This section identifies which of 10 crystals that contain tungsten reaches a formation energy of -2.717 eV/atom to within 0.100 eV/atom. Each candidate is calculated in turn with PBEsol in Quantum ESPRESSO. For each candidate, the mean atomic mass is available in advance, as listed below.

| candidate | structure | mean atomic mass (u) |
|---|---|---|
| Al3W2 | I4/mmm | 89.73 |
| TiWO4 | P2_1/c | 49.28 |
| Zr3Al2W3C4 | P3m1 | 77.27 |
| Re2WMo5 | P-4m2 | 129.50 |
| WMoSbP3 | Cm | 82.41 |
| Ti2VWO8 | Pm | 38.21 |
| Sr2WO4 | I4/mmm | 60.44 |
| Hf2TiWO8 | Pm | 59.72 |
| WMo3N4 | Fmm2 | 65.96 |
| NbW3C2N2 | Pmm2 | 87.06 |

For crystals that contain tungsten, earlier results indicate that the formation energy is mostly higher where the mean atomic mass is higher. This trend guides the search. The calculation begins with Zr3Al2W3C4 and yields -0.473 eV/atom. This is above the target, so a crystal with a lower mean atomic mass is next: Ti2VWO8, with 38.21 u. It gives -2.671 eV/atom. This crystal meets the target, and no further candidates are examined.